Question: which biaxial strain in the (100) plane brings the volume per atom of Si4GeC5 (Cm) to 11.141 Å³, within 0.030 Å³? Method: PBEsol in VASP 6.6.1. Only 0, +1.5, +3 and +4.5 % can be used as settings.

Starting at 0 % gives a value of 10.822 Å³.

The value so far is too low. It is known that stretching a crystal usually gives it more volume. The next setting is therefore +3 %. It gives 11.150 Å³. This is within the tolerance of the target. The search ends.